In this part we want to find the number of layers at which the band gap of MoS2 (P6_3/mmc) reaches 1.247 eV, within 0.040 eV. To answer this we ran calculations with PBE+D3(BJ) in VASP. The calculations could be done at 1, 2, 3 and 4 layers only.

The run at 4 layers comes out at 0.931 eV.
The value from the first run, at the extreme setting, was too low. With only one direction left to go, we moved on to 3 layers. This run gave 1.016 eV.
The last step went the right way but not far enough, so we went on to 2 layers. It gives 1.221 eV.
This is close enough to 1.247 eV, and we are done after three runs.